Finding the pressure that gives CoAg (R-3m) a target density

This search looks for the pressure that brings the density of CoAg (R-3m) to 10.4 g/cm³, to within 0.1 g/cm³, using EAM calculations in LAMMPS 22 Jul 2025. Calculations can be performed at 0, 3, 6, 9 and 12 GPa only.

Starting at 0 GPa, the run returns 9.7 g/cm³. The result is too low, and because pressure raises the density, the search moves to 6 GPa. This run gives 10.0 g/cm³.

The linear estimate from the last two runs is about 14.0 GPa. The run at 12 GPa, the closest available setting, gives 10.4 g/cm³. With this result inside the tolerance, the workflow finishes after three runs.